**Finding the strain along [0001] under uniaxial stress that sets the uniaxial stress of LiAgCl2 (R-3m)**

The uniaxial stress of LiAgCl2 (R-3m) should come to 0.45 GPa, give or take 0.04 GPa. We vary the strain along [0001] under uniaxial stress and compute the uniaxial stress with PBE+D3 in SIESTA. The search is limited to -1, -0.5, +0.5 and +1 %. Runs at other settings are not possible.

The first run, at +0.5 %, gives 0.21 GPa. The current value is too low, and more stretching needs more tensile stress. We therefore try +1 % and get 0.42 GPa. The value is close enough. The search ends after two runs.